**Matching a target density of states near the Fermi level among crystals that contain niobium**

Which of 15 crystals that contain niobium has a density of states near the Fermi level of 0.82 states/eV per atom, within 0.05 states/eV per atom? The density of states near the Fermi level is calculated for one candidate at a time with LDA in SIESTA 5.4.2.

The volume per atom of each candidate is known from earlier calculations. The table lists it.

| candidate | volume per atom (Å³) |
|---|---|
| NbReS4 (P-6m2) | 17.23 |
| NbAl3 (I4/mmm) | 15.27 |
| Nb2AgRu3 (R-3m) | 15.42 |
| HfTa2NbC4 (R3m) | 11.05 |
| NbCoSb (half-Heusler) | 16.96 |
| Sr2ZrNbO6 (I4/m) | 13.05 |
| NbAsI (P3m1) | 22.96 |
| NbS2 (R3m) | 18.01 |
| Ti4NbC2N3 (R3m) | 9.64 |
| Hf2Ti2NbN5 (Cm) | 10.26 |
| NbBiSe4 (P-6m2) | 23.76 |
| NbSO (Cmmm) | 14.94 |
| NbSi2 (I4/mmm) | 14.27 |
| Nb5CN4 (R-3m) | 10.53 |
| YNbSe4 (P-6m2) | 23.46 |

Among crystals that contain niobium, those with a larger volume per atom mostly have a higher density of states near the Fermi level. Earlier results show this. The search uses it.

First comes Nb5CN4, with a density of states near the Fermi level of 0.43 states/eV per atom. This is below the target. A candidate with a larger volume per atom is needed, and NbSO (14.94 Å³) is chosen. It gives 0.53 states/eV per atom. The result lies below the target. Next is NbS2, with a larger volume per atom of 18.01 Å³. It gives 0.84 states/eV per atom. Its value meets the target of 0.82 states/eV per atom. This is the crystal that was looked for.